Task: among 13 crystals of space group I-42m, find one with a band gap of 1.186 eV (tolerance 0.100 eV). Method: RPBE, in GPAW 26.7.0, one candidate per run. The crystal structures were relaxed beforehand with PBEsol.

Each candidate, with its mean atomic mass, which is already known:

```
candidate,mean atomic mass (u)
MnCu2SnS4,54
ZnAu2SnSe4,112
NaLaSn2O6,50
MnCu2SnTe4,101
MnCu2SnSe4,77
CsLaSn2O6,61
LiLaSn2O6,48
AgIO4,50
ZnAu2SnTe4,136
LiScZr2O6,33
RbLaSn2O6,56
ScZr2CuO6,39
KLaZr2O6,46
```

Earlier results for crystals of space group I-42m show that those with a higher mean atomic mass mostly have a smaller band gap. This guides the choice among the candidates. Starting with MnCu2SnTe4, the band gap comes out as 0.000 eV. The result falls short of the target. Next: MnCu2SnSe4, whose mean atomic mass is lower (77 u). Result: 0.000 eV. Below the target, so the choice moves to a lower mean atomic mass. NaLaSn2O6 (50 u) gives 2.175 eV. Estimate (straight line, last two results): mean atomic mass of 62 u. Remaining candidate closest to it: CsLaSn2O6, 61 u. Result: 1.175 eV. This meets the target of 1.186 eV, so the search ends with this crystal.